Calculations with MACE-MPA-0 in MACE 0.3.16 are used to identify the biaxial strain in the (010) plane that brings the in-plane stress of Zr2HfTiO8 (C222) to -7.34 GPa, within 0.70 GPa. Calculations can be performed only at the following settings: -3, -1.5, +1.5 and +3 %.

The first run, at +3 %, gives 6.80 GPa.

The result so far is too high. The relation that more stretching needs more tensile stress determines the side on which the search continues, and the calculation at +1.5 % yields 3.43 GPa.

A straight line through the last two runs reaches the target at about -3.3 %. The nearest available setting is -3 %, which gives -7.42 GPa.

This agrees with the target within the tolerance, so no further calculation is required.

The table that follows lists each run in the order in which it was made.

\begin{tabular}{lr}
\hline
strain (\%) & in-plane stress (GPa) \\
\hline
3 & 6.80 \\
1.5 & 3.43 \\
-3 & -7.42 \\
\hline
\end{tabular}